### Selecting from crystals of space group P3m1 that contain carbon by elastic constant C33

Which of 10 crystals of space group P3m1 that contain carbon has an elastic constant C33 of 478.7 GPa, within 9.0 GPa? We compute the elastic constant C33 one candidate at a time with PBEsol in GPAW 26.7.0. Earlier calculations give the formation energy of each candidate:

<table>
<tr><th>candidate</th><th>formation energy (eV/atom)</th></tr>
<tr><td>ZrWC</td><td>-0.40</td></tr>
<tr><td>WMoSiC</td><td>-0.11</td></tr>
<tr><td>VMo2SiC4</td><td>0.29</td></tr>
<tr><td>SiPbC2</td><td>0.84</td></tr>
<tr><td>Ge2PbC3</td><td>0.85</td></tr>
<tr><td>HfWC</td><td>-0.45</td></tr>
<tr><td>Si2PbC3</td><td>0.53</td></tr>
<tr><td>TaMo2SiC4</td><td>0.24</td></tr>
<tr><td>NbWSiC</td><td>-0.21</td></tr>
<tr><td>Sn2PbC3</td><td>0.98</td></tr>
</table>

For crystals of space group P3m1 that contain carbon, earlier results mostly pair a higher formation energy with a lower elastic constant C33, and this guides the search. We start with SiPbC2, which gives 366.3 GPa. Below the target, hence VMo2SiC4 next, whose formation energy of 0.29 eV/atom is lower. Result: 211.6 GPa. VMo2SiC4 took the value further from the target despite its formation energy, so the rule of thumb has limits here. We continue. Since the value is too low, we pick HfWC with its lower formation energy (-0.45 eV/atom) and obtain 475.1 GPa. That is within tolerance. This crystal is the one looked for, and the search ends.